### Screening films with (11-20) faces that contain oxygen by surface energy

Using PET-OMat-S+D3(BJ) in UPET 0.3.1, we calculate the surface energy of 12 films with (11-20) faces that contain oxygen one after the other until one of them comes within 0.030 J/m² of 1.568 J/m².

From earlier calculations, the mean nearest-neighbour distance of each candidate is already known. The values are listed below.

| candidate | crystal structure | film | mean nearest-neighbour distance (Å) |
|---|---|---|---|
| LaGdO3(11-20) | P3m1 | 3.8 Å | 2.1898 |
| ZnGeO3(11-20) | R3c | 7.6 Å | 1.8443 |
| AlGaCu2O4(11-20) | P-3m1 | 5.9 Å | 1.8369 |
| LiNbO3(11-20) | R3c | 7.7 Å | 1.8971 |
| BeO(11-20) | wurtzite | 6.7 Å | 1.5860 |
| Gd2O3(11-20) | P-3m1 | 5.6 Å | 2.2208 |
| SrSb2O6(11-20) | P-31m | 10.7 Å | 2.0316 |
| BaSrO2(11-20) | R-3m | 9.6 Å | 2.5165 |
| MgZn3O4(11-20) | P3m1 | 6.5 Å | 1.9227 |
| Ba2SO(11-20) | R-3m | 4.1 Å | 2.5955 |
| LaLuO3(11-20) | P3m1 | 5.6 Å | 2.1671 |
| AlGaO3(11-20) | R3c | 4.9 Å | 1.8427 |

In films with (11-20) faces that contain oxygen, as earlier results show, the surface energy mostly decreases as the mean nearest-neighbour distance becomes larger. This served as our guide in the search. First we calculate BeO(11-20) and obtain 1.916 J/m². Since the value is too high, the next choice is ZnGeO3(11-20), with a larger mean nearest-neighbour distance of 1.8443 Å. Its result is 1.297 J/m². A linear estimate from the last two results gives a mean nearest-neighbour distance of about 1.7312 Å. The closest remaining candidate is AlGaCu2O4(11-20), at 1.8369 Å. It gives 1.390 J/m². The search is stopped at this point. Taken together, the results and the search rule place the mean nearest-neighbour distance of the wanted crystal between 1.5860 Å and 1.8369 Å, with 1.568 J/m² as the aim. No untried candidate has a mean nearest-neighbour distance inside that interval. The nearest value we obtained was 1.390 J/m², for AlGaCu2O4(11-20).